# Finding the share of In replaced by Al at which In3AsP2 (Cm) reaches a target lattice parameter a

At what share of In replaced by Al is the lattice parameter a of In3AsP2 (Cm) 15.8265 Å, to within 0.0600 Å? We find out with PBE calculations in CP2K 2026.2. Runs are possible only at 0, 33.3, 50, 83.3 and 100 %.

The first try uses 33.3 % and yields 15.4222 Å.

The value is too low. To learn which way it moves, we run at 83.3 % as well and obtain 14.8369 Å.

The value moved away from the target. We turn around and try 0 %, which gives 15.8547 Å.

This lies within the tolerance, so the search ends after three runs.